I went looking among 11 crystals that contain thallium for one with a maximum zone-centre phonon frequency without LO shift of 478.00 cm⁻¹ (tolerance 20.00 cm⁻¹), running GPAW 26.7.0 with LDA on one candidate after another. Earlier calculations give the volume per atom for each candidate, as follows:

| candidate | volume per atom (Å³) |
|---|---|
| Lu3TlC (Pm-3m) | 20.206 |
| TlBiTeSe (R3m) | 29.881 |
| Cs2TlNiF6 (Fm-3m) | 16.494 |
| AlTlAsP (P3m1) | 24.129 |
| Cs2TlFeF6 (Fm-3m) | 18.030 |
| TlBr (CsCl type) | 28.173 |
| Y3TlC (Pm-3m) | 22.212 |
| LiTlGe (half-Heusler) | 21.192 |
| CaTlCl3 (cubic perovskite) | 27.777 |
| ScTlO2 (R-3m) | 13.738 |
| Cs2TlBiF6 (Fm-3m) | 21.577 |

From what we already know about crystals that contain thallium, a lower maximum zone-centre phonon frequency without LO shift usually comes with a larger volume per atom. That guided the next pick.

I started with TlBr, whose maximum zone-centre phonon frequency without LO shift came out at 46.77 cm⁻¹. That was too low. I tried ScTlO2 next, with a volume per atom of 13.738 Å³, which is smaller, and found 521.30 cm⁻¹. A linear estimate from the two latest results gives a volume per atom near 15.055 Å³. I picked Cs2TlNiF6, whose volume per atom of 16.494 Å³ is closest, and found 458.78 cm⁻¹. So this one fits, and I did not need to look further.